# Volume per atom of AlGa4AsP4 (Imm2) as a function of biaxial strain in the (001) plane

Target: a volume per atom of 20.801 Å³ within 0.040 Å³ for AlGa4AsP4 (Imm2). Variable: biaxial strain in the (001) plane. Calculations: PBEsol, VASP. Given: calculations can be carried out at -1.6, -0.8, 0, +0.8 and +1.6 % and at no intermediate or further setting.

First run, at 0 %: 20.642 Å³. It is known that stretching a crystal usually gives it more volume. With the value too low, the search moves to +0.8 %, which gives 20.818 Å³. This is within the tolerance, and the search ends. For exactly 20.801 Å³, interpolation between runs points to about +0.723 %.